Sought here is the pressure at which HfSn3O8 (P-42m) attains a lattice parameter c of 5.308 Å, within 0.006 Å, as calculated with SCAN in VASP 6.6.1. At present, runs can be set up at 0, 2, 4 and 6 GPa only.

Starting at 0 GPa, the calculation yields 5.320 Å. So far the value is too high. Since pressure usually shortens the lattice parameters, the next setting lies on the side that corrects this, and 2 GPa gives 5.290 Å. Here no available setting meets the tolerance. The target of 5.308 Å falls between the results for the adjacent settings 0 GPa and 2 GPa. The closest result is 5.320 Å, from 0 GPa. On a straight line between the two, the target would lie at about 0.8 GPa.